# Lattice parameter a of W2N3 (P6_3/mmc) as a function of pressure

For W2N3 (P6_3/mmc), the pressure is sought at which the lattice parameter a equals 2.883 Å, with a tolerance of 0.001 Å. The values are obtained from calculations with r2SCAN+D3(BJ) in VASP 6.6.1. Results can be obtained at 0, 1.5, 3, 4.5 and 6 GPa, and at no other settings.

The search begins at 0 GPa, where the result is 2.896 Å.

It is known that pressure usually shortens the lattice parameters. As the value at this stage is too high, the search proceeds to 1.5 GPa, which gives 2.891 Å.

Drawing a straight line through the two most recent runs gives an estimate of about 3.9 GPa. Of the available settings, 4.5 GPa lies nearest, and the run there gives 2.883 Å.

The value falls within the accepted tolerance, which brings the search to an end after three runs.